### Progress report: strain along [0001] under uniaxial stress and the maximum zone-centre phonon frequency without LO shift of GaInSbAs (R3m)

I am looking for the strain along [0001] under uniaxial stress at which the maximum zone-centre phonon frequency without LO shift of GaInSbAs (R3m) comes to 234 cm⁻¹ (within 1 cm⁻¹), using LDA in VASP 6.6.1. Runs are possible only at 0, +1.5, +3 and +4.5 %, so the answer has to come from these settings.

I started at 0 %, which gives 246 cm⁻¹.

Since the first value, taken at one end of the available settings, was too high, the remaining candidates all lie on a single side. Next comes +3 %, and it gives 233 cm⁻¹.

That result, 233 cm⁻¹ at +3 %, is close enough to 234 cm⁻¹, and the search ends here after two runs.

An interpolation between the runs places the setting for exactly 234 cm⁻¹ near +2.77 %.